# Searching over the biaxial strain in the (001) plane for a wanted strain normal to the plane in MnCoNi6 (P4/mmm)

We look for the biaxial strain in the (001) plane that brings the strain normal to the plane of MnCoNi6 (P4/mmm) to −0.99 % (tolerance 0.20 %), calculating with SevenNet-0 in SevenNet. The available settings are -1.6, -0.8, +0.8 and +1.6 %, and no others.

A first run at +1.6 % comes out at −2.15 %.

So far the result is too low. We know that a crystal that is stretched in a plane usually gets thinner across it. That points to −0.8 %, which gives 1.03 %.

The linear estimate from the last two runs is about +0.72 %. The closest available setting is +0.8 %, and it gives −1.06 %.

Good enough. The search is finished.

Every calculation mentioned above appears below, in running order.

| strain (%) | normal strain (%) |
|---|---|
| 1.6 | −2.15 |
| −0.8 | 1.03 |
| 0.8 | −1.06 |